Screening crystals that contain molybdenum for a target Young's modulus

We search 13 crystals that contain molybdenum for a Young's modulus of 321 GPa, allowing 10 GPa. The candidates are calculated one after another with PBEsol, using the unnamed plane-wave code.

Earlier calculations give the formation energy of each candidate, as listed in the table below.

```
candidate  structure  formation energy (eV/atom)
NbMo2N3       I4/mmm                       -0.56
TiAlWMo         P4mm                       -0.20
NbMoGe4       P4/mmm                       -0.31
TiMoN2      P6_3/mmc                       -1.14
CuIrWMo         Pmm2                       -0.03
Nb3MoN4         Pmm2                       -1.08
Nb2MoCN2      I4/mmm                       -0.74
MoSiGe          Fdd2                       -0.31
NbAlMo2       P4/mmm                       -0.05
NbMo2Si6        C222                       -0.60
Ta2MoCN2        Amm2                       -0.87
Ti2CuMo      Heusler                       -0.13
TiMoN           P3m1                       -0.98
```

For crystals that contain molybdenum, earlier results show that formation energy and Young's modulus mostly move in opposite directions: a higher formation energy usually means a lower Young's modulus. The choice follows from this.

1. We begin with TiMoN2. Its Young's modulus comes out as 547 GPa.
2. The value exceeds the target, which points to a crystal with a higher formation energy. NbMoGe4 has -0.31 eV/atom, and its calculation gives 315 GPa.

With 315 GPa, NbMoGe4 meets the target. In all, two runs were needed.